The aim is to find the biaxial strain in the (0001) plane that brings the mean nearest-neighbour distance of ScAlN2 (P-3m1) to 2.1125 Å, within 0.0010 Å. Each run is a PET-OMAD-S calculation in UPET. For reference, the available settings are -0.75, 0, +0.75 and +1.5 %, and no others.

The search starts at 0 %, with a result of 2.1217 Å. It is known that stretching a crystal usually moves its atoms apart. With the current value too high, the next setting to try is -0.75 %, which yields 2.1123 Å. This lies within the tolerance, so the search ends after two runs.